We asked at which strain along [001] under uniaxial stress the mean nearest-neighbour distance of ScRu (CsCl type) reaches 2.7698 Å, to within 0.0007 Å, and answered this with PBE calculations in GPAW 26.7.0. Runs could be performed only at -3.6, -2.4, -1.2 and 0 %.

Starting at -1.2 %, we obtain 2.7744 Å. Our value is too high. We know that stretching a crystal usually moves its atoms apart, so the next setting to try is -2.4 %, and it yields 2.7696 Å.

This is within the tolerance, so the search is complete. If one interpolates between the runs, 2.7698 Å is reached exactly at roughly -2.35 %.